The question here is which of 11 crystals that contain yttrium has a transverse speed of sound of 3.7 km/s, within 0.1 km/s. The transverse speed of sound is calculated one candidate at a time with PET-OMAD-S in UPET. To guide the choice, the table below gives the known mean atomic mass of every candidate.

```json
[
  {"candidate": "Li2YSbTe4 (P2/m)", "mean atomic mass (u)": 91.87},
  {"candidate": "Y6ScGaN8 (C2/m)", "mean atomic mass (u)": 47.51},
  {"candidate": "YAgSn (P-62m)", "mean atomic mass (u)": 105.16},
  {"candidate": "Y3Ag2Ir (P-3m1)", "mean atomic mass (u)": 112.45},
  {"candidate": "Y2Sc3AlN6 (Cm)", "mean atomic mass (u)": 35.31},
  {"candidate": "KYSe2 (R-3m)", "mean atomic mass (u)": 71.49},
  {"candidate": "YAs (rock salt)", "mean atomic mass (u)": 81.91},
  {"candidate": "YInN2 (P2_1/m)", "mean atomic mass (u)": 57.94},
  {"candidate": "YScAl2N4 (R-3m)", "mean atomic mass (u)": 30.48},
  {"candidate": "YInN2 (P3m1)", "mean atomic mass (u)": 57.94},
  {"candidate": "YScIn2N4 (Pm)", "mean atomic mass (u)": 52.44}
]
```

The choice of candidates is guided by earlier results for crystals that contain yttrium, in which a higher mean atomic mass mostly came with a lower transverse speed of sound. Starting with Y2Sc3AlN6, we obtain a transverse speed of sound of 5.0 km/s. Since the value is too high, the next candidate is KYSe2, with a higher mean atomic mass of 71.49 u. Its result is 2.4 km/s. A straight line through the last two results places the target at a mean atomic mass of about 53.40 u. The closest remaining candidate is YScIn2N4 (52.44 u), which gives 3.7 km/s. Since this is within the tolerance of the target, no further crystals need to be examined.